The aim is to find the share of Sb replaced by Bi at which GaSb (zinc blende) reaches a maximum zone-centre vibration frequency of 184.68 cm⁻¹, to within 2.00 cm⁻¹. We use PBEsol calculations, run in the unnamed code. Calculations are only available at the following settings: 0, 25, 50, 75 and 100 %.

At 50 %, the first run gives 203.11 cm⁻¹. The result is too high, and with just one run the direction is unclear. We therefore try 0 %, which gives 218.68 cm⁻¹.

The last step went the wrong way, so we go to the other side, to 75 %. That gives 193.91 cm⁻¹. That moved in the right direction, though not far enough. The next run is at 100 %, further on, and gives 185.56 cm⁻¹. That falls within the tolerance, which finishes the search after four runs.